Which pressure gives La2ScAlO6 (P4/mmm) a mean nearest-neighbour distance of 2.082 Å, within 0.001 Å? We address this with PBE calculations in VASP. Calculations are available only at 0, 2, 4 and 6 GPa.

We begin with 0 GPa, which gives 2.089 Å. The current result is too high. It is known that pressure usually brings the atoms closer together. This points to 4 GPa, which yields 2.075 Å. A linear estimate from the last two runs points to about 2.0 GPa. We run the closest available setting, 2 GPa. This yields 2.082 Å. The search is complete after three runs, as this result lies within the tolerance.